### Selecting among crystals that contain lithium by shear modulus

Which of the 9 crystals that contain lithium has a shear modulus of 10 GPa? A result within 1 GPa is accepted, and the shear modulus is obtained for each candidate separately from PET-MAD-S 1.6 calculations in UPET.

For each candidate, the mean nearest-neighbour distance has been calculated previously. These values are collected in the table.

| candidate | structure | mean nearest-neighbour distance (Å) |
|---|---|---|
| Li3Au | Fm-3m | 2.71 |
| LiAgGeS3 | P2_1 | 2.29 |
| LiAs | P4/mmm | 2.82 |
| LiSrH3 | cubic perovskite | 2.06 |
| LiAlCd2Se4 | I-42m | 2.48 |
| LiAgH3 | R3c | 1.90 |
| Li2HgSn | F-43m | 2.93 |
| Li8TiO6 | P6_3cm | 1.89 |
| Li3BiO4 | Pmn2_1 | 1.96 |

Earlier results for crystals that contain lithium show that those with a larger mean nearest-neighbour distance mostly have a lower shear modulus. This is used to guide the choice of the next candidate.

1. LiAgGeS3 is calculated first. The result is 15 GPa.
2. As the result is too high, LiAlCd2Se4 is taken next, its mean nearest-neighbour distance of 2.48 Å being larger. The calculation gives 18 GPa.
3. Against expectation, LiAlCd2Se4 has taken the search further from the target. Thus the mean nearest-neighbour distance alone does not decide the outcome, and further candidates must be tried. A value above the target calls for a crystal with a larger mean nearest-neighbour distance. The choice falls on Li3Au (2.71 Å), which yields 11 GPa.

Since the target of 10 GPa is met within the tolerance, this crystal is taken as the answer.